A sequence of runs with PBEsol in GPAW is carried out to identify the biaxial strain in the (0001) plane at which the in-plane stress of In2Ni3Cu (P-6m2) equals −3.0 GPa within 0.3 GPa. The settings considered here are restricted to -1, -0.5, +0.5 and +1 %.

At −0.5 %, a value of −1.4 GPa is obtained. It is known that more stretching needs more tensile stress. With the current value too high, the calculation was therefore repeated at −1 %, which yielded −2.8 GPa. The search ends at −1 %, which gives −2.8 GPa and satisfies the target, after two runs.